The volume per atom of Hf4Ta3 (Imm2) should come to 19.06 Å³, within 0.07 Å³. I search over the pressure, with AM05 in SIESTA 5.4.2. My choice is limited to 0, 3, 6 and 12 GPa.

First run, at 0 GPa: 19.76 Å³.

I need to correct a value that is too high. Given that pressure lowers the volume per atom, the setting to try is 6 GPa. It yields 19.03 Å³.

This result is within the tolerance, so no further runs are needed.